### Which share of In replaced by Al gives the target volume per atom for GaIn3O6 (R3)

To find out which share of In replaced by Al brought the volume per atom of GaIn3O6 (R3) to 11.168 Å³ (within 0.200 Å³), I did a series of calculations in CP2K with PBEsol. The set of settings open to calculation was 0, 33.3, 66.7 and 100 %, and nothing else.

I started at 100 %, which gave 8.961 Å³.
The result from the first run, made at an end setting, was too low. Because no setting existed past that end, the search could only continue in one direction, and 33.3 % gave 11.061 Å³.
That was within the tolerance of the target, so the search stopped there.